### Biaxial strain in the (0001) plane and the band gap of ScGa2InO6 (R3)

At which biaxial strain in the (0001) plane does the band gap of ScGa2InO6 (R3) reach 4.05 eV, within 0.02 eV? Calculations with HSE06 in VASP answer this question. Geometries come from an earlier relaxation with PBE. At present, runs can be set up at 0, +0.8, +1.6 and +2.4 % only.

At 0 %, the first run gives 4.16 eV. Because the opening run already used the outermost setting and came out too high, the search could move in one direction only. The next run used +0.8 %, with the result 4.06 eV. With this, the search is complete after two runs.